At what share of Te replaced by S does the maximum zone-centre vibration frequency of HgTe (zinc blende) reach 171.3 cm⁻¹, within 20.0 cm⁻¹? Calculations with PET-OMAD-S in UPET are used to answer this. Runs can be performed only at 0, 25, 75 and 100 %.

The search begins at 0 %, which gives 130.7 cm⁻¹.

The search began at the end of the range. That first value was too low. So the remaining settings all lie on one side. Next comes 75 %, which gives 246.6 cm⁻¹.

The straight line through the two most recent results meets the target at about 26 %. The nearest possible setting is 25 %, and it gives 218.8 cm⁻¹.

Between the adjacent settings 0 % and 25 % the result passes through the target of 171.3 cm⁻¹, but neither value is within the tolerance. The best available is 0 %, at 130.7 cm⁻¹. By linear interpolation the target would be reached at about 12 %.

For reference, the runs are set out below in the order in which they were made.

```
share replaced (%)	max. vibration at Γ (cm⁻¹)
0	130.7
75	246.6
25	218.8
```